# Finding the volume per atom that gives ScTe2 (fluorite) the pressure I want

The question is at which volume per atom the pressure of ScTe2 (fluorite) reaches −3.0 GPa, within 0.4 GPa, and PBE calculations in the unnamed plane-wave code are used to find it. Keep in mind that the available settings are limited to 28.491, 28.943, 29.547, 30.149, 30.563, 30.752, 31.355, 32.259 and 33.164 Å³.

At 30.563 Å³, the first result is −0.4 GPa. Because a smaller volume means a higher pressure, a result that is too high points toward 31.355 Å³. Running that setting gives −1.9 GPa.

A linear estimate from the last two results points to roughly 31.94 Å³. Running at 32.259 Å³, the nearest setting to that, gives −3.1 GPa. That is within the tolerance of the target, so the search stops here.